This entry determines, by calculations with PBEsol in GPAW 26.7.0, the strain along [0001] under uniaxial stress that brings the maximum atomic spin moment of FeB2 (P6/mmm) to 0.446 μB within 0.009 μB. Runs can be performed only at -2.4, -1.2, 0, +1.2 and +2.4 %.

Starting at 0 %, one obtains 0.602 μB. Since the result is too high and its trend with the setting is not yet known, a further run follows at +1.2 %, with 0.619 μB. The last step went the wrong way, so the next run is at -1.2 %, on the other side. It gives 0.575 μB. The previous step moved towards the target without reaching it. Continuing to -2.4 % yields 0.452 μB. This falls within the tolerance of the target, so the search ends.